In this example, the question is which of 13 crystals that contain aluminium has a minimum direct gap of 2.24 eV, within 0.10 eV. We calculate the minimum direct gap for one candidate at a time, using rSCAN in VASP. The structures used here were relaxed beforehand with a different method, PBEsol. We already know the mean atomic mass of all candidates. It is listed below.

| candidate | structure | mean atomic mass (u) |
|---|---|---|
| AlInP2 | P3m1 | 50.9 |
| Al2O3 | R3m | 20.4 |
| AlAgSe2 | I-42d | 73.2 |
| Al4GaSbAs4 | R3m | 59.9 |
| Al2Ga3As5 | Imm2 | 63.8 |
| LaYAl2O6 | I-42m | 37.8 |
| Sc2AlBiO6 | P-6m2 | 42.2 |
| AlGaSbP | R3m | 62.4 |
| LuYAl2O6 | Fm-3m | 41.4 |
| ScAl2BiO6 | P-3m1 | 40.4 |
| Al2InN3 | P3m1 | 35.1 |
| InAlN2 | P3m1 | 42.5 |
| AlInO3 | R3c | 38.0 |

Since earlier results for crystals that contain aluminium show that a higher mean atomic mass mostly comes with a smaller minimum direct gap, the mean atomic mass gives us a hint about where to look.

As a first try, LuYAl2O6 gives 3.53 eV.

That is too high, so next is a crystal with a higher mean atomic mass: Al4GaSbAs4, at 59.9 u. It gives 1.14 eV.

From the last two results, a linear estimate points to a mean atomic mass of roughly 51.4 u. We try AlInP2, whose mean atomic mass of 50.9 u is nearest, and obtain 2.08 eV.

Because the result is too low, we choose InAlN2, whose mean atomic mass of 42.5 u is lower. Its result is 1.37 eV.

Contrary to expectation, InAlN2 moved the result away from the target. The mean atomic mass alone does not decide the outcome, and the search goes on. Because the result is too low, we choose Sc2AlBiO6, whose mean atomic mass of 42.2 u is lower. Its result is 2.30 eV.

Here we have found the crystal we wanted, after five runs.